## Searching among crystals that contain indium for a crystal with a chosen Young's modulus

The search covers 14 crystals that contain indium and looks for a Young's modulus of 364.27 GPa, allowing 10.00 GPa. Candidates are calculated singly with PBEsol, using the unnamed code. For each candidate, the formation energy is known from previous calculations. The values are as follows.

```
candidate        structure  formation energy (eV/atom)
V2InN             P6_3/mmc                       -0.73
InIrO4              I4_1md                       -1.07
K2AlInTe4            I-42m                       -0.72
In6Rh               P4/mmm                       -0.10
Ga5InSb6              P3m1                       -0.09
Al2In2SbAs3             Pm                       -0.22
Sc4Al2GaInN8          P2/m                       -1.25
AgInTe2              I-42d                       -0.22
InNiSb        half-Heusler                       -0.18
Sc3Ga4InO12           C2/m                       -2.52
Sc2AlInN4               Cm                       -1.22
Sc6InN7               C2/m                       -1.73
In7Au4Sb             P-43m                       -0.22
Sc3GaIn2N6            C2/m                       -0.95
```

Since, among crystals that contain indium, the Young's modulus has mostly been lower where the formation energy is higher, the workflow takes this into account when choosing the next candidate.

The first calculation, for Ga5InSb6, yields 70.01 GPa.

The result falls short of the target, so the search moves to Sc6InN7, whose formation energy of -1.73 eV/atom is lower. It gives 359.24 GPa.

The result matches the target of 364.27 GPa within the tolerance, so the search stops with this crystal.